# Exercise: the biaxial strain in the (0001) plane that gives TiSe2 (CdI2 type) a chosen strain normal to the plane

At what biaxial strain in the (0001) plane is the strain normal to the plane of TiSe2 (CdI2 type) equal to -0.47 %, within 0.09 %? We answer with LDA runs in SIESTA. The search is restricted to -1.6, -0.8, +0.8 and +1.6 %, since no other settings can be run.

We begin at -0.8 % and obtain 0.42 %. Because a crystal that is stretched in a plane usually gets thinner across it, a result that is too high calls for +1.6 % next. It gives -0.83 %. By a straight line through the last two runs, the target lies at about +0.91 %. Running +0.8 %, the closest available, yields -0.41 %. This lies within the tolerance, so the search ends after three runs.